The mean nearest-neighbour distance of SiO2 (Fd-3m) as a function of the biaxial strain in the (110) plane

Using GPAW 26.7.0 with PBE, runs at several settings were made to find the biaxial strain in the (110) plane at which the mean nearest-neighbour distance of SiO2 (Fd-3m) is 1.6170 Å, within 0.0010 Å. Only the settings -2, -1, 0, +1 and +2 % were available for the runs.

Starting at 0 %, the calculation returns 1.6244 Å.
Physics gives a clear hint here: stretching a crystal usually moves its atoms apart. With the value too high, the next setting to try was -1 %, and it produced 1.6174 Å.
This is close enough to the target of 1.6170 Å, so the search ended after two runs.